Matching a density specification within crystals of three elements

Using the unnamed code with PBEsol, 12 crystals of three elements are screened one at a time for a density of 5.17 g/cm³, within 0.20 g/cm³. Already available for all candidates is the mean atomic mass, shown below.

```
candidate  structure  mean atomic mass (u)
Al2GaAs3        Imm2                  58.1
MgCu3O4         P3m1                  34.9
FeCo3Si2        C2/m                  48.1
Ba2GeO4         Pnma                  58.8
PbTiO3           R3m                  60.6
VRuSi4        P4/mmm                  44.1
Fe6Ge2B        P-62m                  54.6
Nb4C3N         Pm-3m                  52.7
Si5Ge2C5          Cm                  28.8
Na2IF           R-3m                  48.0
NaTaO3           R-3                  50.4
Mg3Zn5O8        P3m1                  33.0
```

Guided by earlier results for crystals of three elements, where a higher mean atomic mass mostly came with a higher density, the search picks candidates accordingly.

The first candidate is NaTaO3, and its density comes out as 6.50 g/cm³.

That is too high, so a crystal with a lower mean atomic mass is next: VRuSi4, with a mean atomic mass of 44.1 u. It gives 5.07 g/cm³.

At 5.07 g/cm³, VRuSi4 satisfies the target in two runs.